For 14 crystals of space group R3m that contain carbon, the elastic constant C13 is computed candidate by candidate with MACE-MPA-0 in MACE 0.3.16 until one reaches 57 GPa within 6 GPa. Previously calculated volumes per atom for all candidates are as follows.

```
candidate,volume per atom (Å³)
TaNb3CO3,11.19
Ga2CO,12.65
HfSi7C8,11.24
Si6SnC,18.91
HfTiAl4C5,11.54
NbWSiC,13.40
ZrNbSiC,15.32
Hf2Ta3V2C7,10.94
HfMoCN,11.03
LaScCO,15.28
Hf3TiC3N,11.85
TaNb3CN3,11.13
TaSi7C8,11.03
Ga2CS,15.93
```

The selection is guided by earlier results for crystals of space group R3m that contain carbon: in these, the elastic constant C13 mostly falls as the volume per atom rises.

Initial candidate: TaNb3CN3, with 279 GPa. Since the result is too high, the next candidate has a larger volume per atom. Si6SnC, with 18.91 Å³, gives 57 GPa. This is the crystal that was sought, and the search ends.